We ask at which strain along [001] under uniaxial stress the maximum zone-centre phonon frequency without LO shift of BaZrO3 (I4/mcm) reaches 800.7 cm⁻¹, within 0.9 cm⁻¹, and answer this with PBEsol calculations in Quantum ESPRESSO. No settings other than -1.5, -1, -0.5 and 0 % were considered in the runs.

At 0 %, the initial run returns 789.7 cm⁻¹.

With the extreme setting already giving too low a value, the search can only proceed in one direction. The next run therefore uses −1 %, and the value it gives is 800.7 cm⁻¹.

That result is close enough to the target, so no further runs are needed. In total the search took two runs.